Task: find the biaxial strain in the (001) plane at which the density of SnGeSiC (Cm) reaches 5.34 g/cm³, within 0.01 g/cm³. Calculations with PBEsol in VASP answer this. Only the following settings are available for runs: -0.75, 0, +0.75 and +1.5 %.

A first calculation at 0 % yields 5.36 g/cm³.

The current value is too high, and stretching a crystal usually lowers its density. The search therefore moves to +0.75 %. The result there is 5.30 g/cm³. Look at 0 % and +0.75 %. No other setting lies between them. The target of 5.34 g/cm³ falls between their results. But both results miss the tolerance. So the search ends with 0 % as the closest, at 5.36 g/cm³. Drawing a straight line between the two results gives about +0.25 %.